For Hf2WMo3N6 (P3m1), the biaxial strain in the (0001) plane giving a mean nearest-neighbour distance of 2.180 Å within 0.001 Å is located with r2SCAN calculations in VASP 6.6.1. Calculations can be carried out only at -2.25, -1.5, -0.75 and 0 %.

The calculation at 0 % yields 2.201 Å.

It is known that stretching a crystal usually moves its atoms apart. With the current value too high, −1.5 % was therefore chosen next, and 2.187 Å was obtained.

A straight line through the last two runs reaches the target at about −2.25 %. The nearest available setting is −2.25 %, which gives 2.180 Å.

The target of 2.180 Å is thus met within the tolerance, and the search is concluded after three runs.